Matching a wanted minimum direct gap within a set of crystals that contain zinc

Target: a minimum direct gap of 1.4 eV, with a tolerance of 0.1 eV. Candidates: 11 crystals that contain zinc. Each is calculated in turn with HSEsol in VASP. All structures used here come from a prior relaxation with r2SCAN. The mean atomic masses of all candidates are available beforehand and listed here:

```
candidate,structure,mean atomic mass (u)
Zn4SeS3,Pm,54.58
MgZn2CdO4,Amm2,41.43
ZnIn2SiO6,P-6m2,41.91
Mg2ZnCd3S6,P2/m,53.63
Zn3HgSe2S2,P3m1,77.35
ZnAlAsS,R3m,49.84
Zn3Cd2Se2S3,R3m,67.51
ZnHg2Te3,Imm2,141.56
CaZn2Sb2,P-3m1,82.87
MgZn2SeS2,P3m1,49.69
ZnBeTeS,R3m,58.51
```

Among crystals that contain zinc, a higher mean atomic mass has mostly gone with a smaller minimum direct gap in earlier results, and this guides which candidate we try. We start with Zn4SeS3. Its minimum direct gap comes out as 2.9 eV. The last value is too high. A higher mean atomic mass points to CaZn2Sb2, at 82.87 u, which gives 0.5 eV. A straight line through the last two results puts the target at a mean atomic mass of about 72.26 u. Of the remaining candidates, Zn3Cd2Se2S3 comes closest, with 67.51 u, and gives 2.2 eV. Drawing a straight line through the two latest results gives a mean atomic mass of about 74.74 u. We take Zn3HgSe2S2, at 77.35 u the closest of those left, and get 1.7 eV. The search ends here without a match. Going by the results so far and the rule that guided the search, the crystal we want should have a mean atomic mass between 77.35 u and 82.87 u, but none of the untried candidates falls in that range. The closest result came from Zn3HgSe2S2, at 1.7 eV.